## Searching over the biaxial strain in the (001) plane for a wanted band gap of CS2 (P4_2/mnm)

Here we search for the biaxial strain in the (001) plane that gives CS2 (P4_2/mnm) a band gap of 3.51 eV, to within 0.01 eV. The calculations are done with mBEEF, using VASP. The atomic positions and cell shapes come from an earlier relaxation with HSE06+D3. We cannot choose any setting we like here. The only ones we can run are 0, +0.75, +1.5 and +2.25 %.

As a starting point we choose +1.5 %, and the calculation gives 3.58 eV. So far the value is too high. To learn which way to move, we need a second point, and we take it at 0 %. The result is 3.51 eV. This is within the tolerance, so we stop. In total the search needed two runs.